Using VASP 6.6.1 with r2SCAN, we calculate the ionisation energy of 11 films that contain zinc one at a time until one comes within 0.20 eV of 6.23 eV.

The band gap of every candidate is already known from earlier calculations. The table below collects these values.

| candidate | crystal structure | film | band gap (eV) |
|---|---|---|---|
| ZnSnO3(0001) | R-3 | 4.7 Å | 3.1 |
| ZnSiAsP(010) | Cc | 7.7 Å | 0.9 |
| Zn2CuAs2O8(001) | P-1 | 18.8 Å | 1.5 |
| Sr4MgZnN4(100) | Cmmm | 8.1 Å | 0.5 |
| ZnCdO2(11-20) | P3m1 | 8.4 Å | 1.1 |
| ZnO(100) | P4_2/mnm | 5.5 Å | 1.8 |
| MgZn2Se3(11-20) | P3m1 | 6.1 Å | 2.7 |
| CaZnBiF(100) | P4/nmm | 4.2 Å | 0.4 |
| MgZnO2(11-20) | P-6m2 | 7.0 Å | 1.8 |
| BaZn2P2(100) | I4/mmm | 7.9 Å | 0.6 |
| ZnSiO3(11-20) | R3m | 7.8 Å | 3.4 |

Looking at earlier results for films that contain zinc, a larger band gap usually comes with a higher ionisation energy. The search makes use of this.

Starting with ZnO(100), the calculation gives 5.43 eV. With the result below the target, we try ZnSnO3(0001), whose band gap of 3.1 eV is larger. Its result is 6.85 eV. The last two results, joined by a straight line, suggest a band gap of about 2.5 eV. The closest remaining match is MgZn2Se3(11-20), with 2.7 eV, giving 6.02 eV. Taken together, the results and the rule behind the search suggest that the wanted crystal has a band gap somewhere between 2.7 eV and 3.1 eV. Among the candidates not yet tried, there is none in that range, and so the search closes without a match. Of everything computed, MgZn2Se3(11-20)'s 6.02 eV came nearest.